This section finds the pressure giving Si3GeSn2 (I-4m2) a volume per atom of 25.805 Å³, within 0.080 Å³, using PBE calculations in CP2K. Runs exist for 0, 1, 2 and 3 GPa only. Other settings are not covered.

The first run, at 3 GPa, gives 24.879 Å³. The current value is too low. Since pressure lowers the volume per atom, the next setting is 2 GPa, which gives 25.236 Å³. A straight line through the last two runs reaches the target at about 0.4 GPa. The nearest available setting is 0 GPa, which gives 26.044 Å³. Fitting a straight line to the last two results puts the target near 0.6 GPa. The run at 1 GPa, the closest available setting, gives 25.624 Å³. No setting reaches the target. 0 GPa and 1 GPa are neighbouring settings whose results bracket 25.805 Å³, but neither lies within the tolerance. The closest is 1 GPa, with 25.624 Å³. Linear interpolation between the two results reaches 25.805 Å³ at about 0.6 GPa.

For reference, the complete list of runs follows, ordered by time of execution.

| pressure (GPa) | volume per atom (Å³) |
|---|---|
| 3 | 24.879 |
| 2 | 25.236 |
| 0 | 26.044 |
| 1 | 25.624 |